Screening of crystals of 5 elements for a prescribed band gap

Target: band gap of 2.78 eV, tolerance 0.10 eV. Candidates: 12 crystals of 5 elements. Method: LDA. Program: GPAW. Calculations are made one candidate at a time. Structures used in these calculations had been relaxed with PBE. Candidates and their known mean atomic mass:

| candidate | structure | mean atomic mass (u) |
|---|---|---|
| NaTeH6O6F | R3 | 18.1 |
| Ga4Ag4TeSeS6 | P1 | 69.3 |
| LiLaHfTiO6 | F-43m | 46.8 |
| Zr4HfTi2NbSi8 | Pm | 59.8 |
| Li3InMo2As2O14 | P-1 | 31.9 |
| SrHfTiPbO6 | I-4 | 61.7 |
| HfSiGe3SnN8 | Pm | 46.8 |
| Mg2Zn2Te2SeS | P4mm | 68.2 |
| AlGaIn3Sb4As | Cm | 100.3 |
| Cu2AuAsSeS3 | Cm | 71.8 |
| Na3LiH8Cl4O4 | C2/m | 14.5 |
| Y4NbBi2SbSe14 | C2/m | 95.2 |

In earlier results for crystals of 5 elements, crystals with a higher mean atomic mass mostly had a smaller band gap, and this is used to direct the search.

Starting with Cu2AuAsSeS3, the calculation yields a band gap of 0.00 eV. Below target. Selecting a lower mean atomic mass: NaTeH6O6F, mean atomic mass 18.1 u, result 3.12 eV. A straight line through the last two results puts the target at a mean atomic mass of about 24.0 u. Of the remaining candidates, Li3InMo2As2O14 (31.9 u) comes nearest. It gives 2.77 eV. This crystal is the one sought, and the search ends.